### Matching a wanted elastic constant C11 within a set of crystals that contain bismuth

We search 12 crystals that contain bismuth for an elastic constant C11 of 45.1 GPa, within 8.0 GPa, running PET-OMat-S in UPET 0.3.1 for one candidate at a time. The table below lists the volume per atom for each candidate, taken from earlier calculations.

| candidate | structure | volume per atom (Å³) |
|---|---|---|
| HfCdBi2 | R-3m | 28.41 |
| TiBiO3 | cubic perovskite | 12.47 |
| CdGeBiN | P3m1 | 24.27 |
| LaBiS3 | P3m1 | 26.54 |
| InBiTe2 | R-3m | 35.04 |
| Ti2RuBiO6 | R3 | 11.75 |
| GaTlBi2 | P3m1 | 38.39 |
| AlFeBi2O6 | R3 | 12.14 |
| RbBiO3 | cubic perovskite | 16.33 |
| CaFeCoBi2 | I-4m2 | 23.00 |
| Pd2RuBi3 | R-3c | 22.42 |
| MoBiN3 | P4mm | 14.69 |

The choice is guided by earlier results for crystals that contain bismuth, where a larger volume per atom mostly went along with a lower elastic constant C11.

The first candidate is Pd2RuBi3, with an elastic constant C11 of 126.2 GPa. That result is too high, so a crystal with a larger volume per atom comes next: HfCdBi2, whose volume per atom is 28.41 Å³. It gives 62.1 GPa. The value is above the target. A larger volume per atom is therefore sought, and InBiTe2 (35.04 Å³) is calculated next, giving 44.8 GPa. The value is within the tolerance, so the search ends with this crystal after three runs.